Question for this entry: at which pressure does the maximum zone-centre phonon frequency without LO shift of LaAl2 (cubic Laves) come to 348.0 cm⁻¹ (within 2.0 cm⁻¹)? I answer it with r2SCAN runs in VASP. My runs have to be done at one of 0, 1.5, 3, 4.5 and 6 GPa.

Run 1 at 0 GPa: 314.6 cm⁻¹. My starting point was already at the end of the range, and the result there was too low. That leaves only one direction to go, so the next run was 3 GPa, which gave 337.7 cm⁻¹. A straight line through the last two runs reaches the target at about 4.3 GPa. The nearest setting available is 4.5 GPa, which gives 349.1 cm⁻¹. That matches 348.0 cm⁻¹ within tolerance. Done.

I list every run so far below, in the order in which it was made.

| pressure (GPa) | max. phonon at Γ, no LO shift (cm⁻¹) |
|---|---|
| 0 | 314.6 |
| 3 | 337.7 |
| 4.5 | 349.1 |